Among 11 crystals that contain manganese, one with a maximum atomic spin moment of 3.0 μB to within 0.1 μB is sought. Each candidate in turn is calculated with PBE in CP2K 2026.2. The crystal structures had been relaxed beforehand with PBEsol. The density of states near the Fermi level of every candidate is known from previous calculations and is collected in the following table.

```
candidate,structure,DOS within 0.2 eV of the Fermi level (states/eV per atom)
MnNiSb,half-Heusler,0.2
MnFe3B2,Fmm2,0.7
MnRhB2P2,Pm,0.3
Mg4MnO5,I4/mmm,0.0
MnCr3Si4,R3,0.7
Mn3BN3,P4/mmm,0.5
Mn2FeNi4Pt,Pmm2,1.0
Nb2MnB2,P4/mbm,0.5
Mg2MnZnO4,P4mm,0.1
MnFeCoGe,F-43m,0.6
Mn5FeSn2,Amm2,0.8
```

Among crystals that contain manganese, a higher density of states near the Fermi level has mostly gone together with a smaller maximum atomic spin moment in earlier results, and the choice of candidates follows this trend.

For MnNiSb, the first candidate, the calculated maximum atomic spin moment is 4.0 μB.

Too high a result calls for a higher density of states near the Fermi level. The choice falls on Mn3BN3, whose density of states near the Fermi level is 0.5 states/eV per atom, and it gives 3.2 μB.

A straight line through the last two results suggests a density of states near the Fermi level near 0.6 states/eV per atom. MnFeCoGe, at 0.6 states/eV per atom, is the nearest remaining candidate and yields 3.0 μB.

The value matches 3.0 μB within the tolerance, so this is the crystal sought.